Searching crystals of space group Fm-3m that contain fluorine for a target density

This section searches 9 crystals of space group Fm-3m that contain fluorine for a density of 4.332 g/cm³, with a tolerance of 0.040 g/cm³. Each candidate is calculated in turn with PBE using VASP.

For all candidates, the mean atomic mass is already available, as listed below.

```
candidate	mean atomic mass (u)
Cs2RbBiF6	67
Cs2NaInF6	52
Cs2RbInF6	58
Cs2AgPdF6	59
Cs2KInF6	53
Cs2SiF6	45
Cs2NaLaF6	54
ZrMnF6	33
RbIn2MoF6	53
```

For crystals of space group Fm-3m that contain fluorine, earlier results indicate that the mean atomic mass and the density mostly rise together: a higher mean atomic mass tends to accompany a higher density. The choice of candidates follows this.

The search starts with Cs2KInF6, whose density comes out as 4.213 g/cm³. To raise the value, the next candidate is Cs2NaLaF6, with a higher mean atomic mass of 54 u. Its result is 4.312 g/cm³. This is the crystal that was looked for, and the search ends.